# Biaxial strain in the (11-20) plane and the mean nearest-neighbour distance of ZnCdO2 (R3m)

The target was a mean nearest-neighbour distance of 2.0397 Å, within 0.0006 Å, for ZnCdO2 (R3m), to be reached by choosing the biaxial strain in the (11-20) plane. The calculations were done with SevenNet-l3i5+D3(BJ) in SevenNet 0.13.0. The calculations could be set up only at the following settings: -1, -0.5, 0, +0.5 and +1 %.

At 0 %, the first result was 2.0377 Å. At this point the result was too low. It is known that stretching a crystal usually moves its atoms apart, so the search moved to +0.5 %. This gave 2.0399 Å.

That value was close enough to 2.0397 Å, and the search stopped there, having taken two runs. An interpolation between the results placed exactly 2.0397 Å at about +0.455 %.